This section looks for the strain along [0001] under uniaxial stress at which the volume per atom of NiPt (WC type) comes to 13.567 Å³ (to within 0.010 Å³). The calculations use PET-OMat-S in UPET. The choice of settings is limited to 0, +1.2, +2.4 and +3.6 %, and no further values can be calculated.

At 0 %, the starting point, the result is 13.530 Å³.

The current value is too low. It is known that stretching a crystal usually gives it more volume, so the appropriate next step is +2.4 %, for which the value is 13.670 Å³.

Between 0 % and +2.4 % the value passes through the target. A run at +1.2 %, within that range, gives 13.596 Å³.

The search ends without a setting that fits. Between 0 % and +1.2 %, which sit next to each other among the available settings, the results bracket 13.567 Å³ but both miss the tolerance. The nearer one is +1.2 %, giving 13.596 Å³, and a straight-line estimate places the target at about +0.7 %.